At which biaxial strain in the (100) plane does the strain normal to the plane of Mg2ZnCdO4 (C2/m) reach 2.11 %, within 0.20 %? Calculations with CHGNet 0.3.0 in the chgnet package are used to find out. For this, the options are -2, -1, +1 and +2 %, with nothing outside that list.

First up is +1 %, giving -0.95 %.

The current value is too low. It is known that a crystal that is stretched in a plane usually gets thinner across it, so -2 % is the sensible next setting. It gives 2.16 %.

That is within tolerance of the target, so the search stops here after two runs.